### Screening crystals of three elements by bulk modulus

Question: which of 10 crystals of three elements has a bulk modulus of 91.24 GPa, within 4.00 GPa? We calculate the bulk modulus one candidate at a time, using RPBE+D3 in VASP.

The volume per atom of every candidate is already known from earlier calculations. Here they are.

| candidate | volume per atom (Å³) |
|---|---|
| BiClO (P4/nmm) | 19.6 |
| InB3As4 (P-43m) | 17.4 |
| BaSnO3 (cubic perovskite) | 14.8 |
| BiIO (P4/nmm) | 25.6 |
| InB3Sb4 (P-43m) | 22.4 |
| BiBrO (P4/nmm) | 21.9 |
| Al2SbAs (P-4m2) | 26.4 |
| InB3N4 (P-43m) | 8.1 |
| SrSnO3 (cubic perovskite) | 14.1 |
| InB3P4 (P-43m) | 14.9 |

Among crystals of three elements, a larger volume per atom mostly goes with a lower bulk modulus. This comes from earlier results. It helps us pick the next candidate. First up is SrSnO3, with a bulk modulus of 134.29 GPa. Since the value is too high, we look for a larger volume per atom. InB3As4 has 17.4 Å³. It gives 92.23 GPa. The result is close enough to the target. So this crystal is the one we wanted.